Calculations with G0W0@PBEsol in VASP 6.6.1, made one candidate at a time, are used to find which of 8 crystals that contain aluminium reaches a band gap of 3.658 eV, within 0.070 eV. Before any of these values were calculated, the structures were relaxed using PBEsol.

The candidates and their known values of mean atomic mass are these:

```
candidate,structure,mean atomic mass (u)
AlCuW2O8,P2,49
ScAlGa2N4,P-42m,33
BaHfAl2O6,P4/mmm,47
Al2GaInSe6,Pm,71
YAl2InN4,P3m1,39
Sc2AlGaO6,P-6m2,28
AlGa3P4,P-43m,45
Al4GaAs5,I-4,55
```

Earlier results for crystals that contain aluminium show that those with a higher mean atomic mass mostly have a smaller band gap, which helps to guide the choice. Beginning with AlCuW2O8, we obtain a band gap of 1.202 eV. To bring the value up, the next choice has a lower mean atomic mass: Sc2AlGaO6, at 28 u, giving 5.160 eV. To bring the value down, the next choice has a higher mean atomic mass: AlGa3P4, at 45 u, giving 2.037 eV. The last result is too low. Going to a lower mean atomic mass means ScAlGa2N4, with 33 u, and its result is 3.691 eV. This is the crystal being sought, so the search ends here.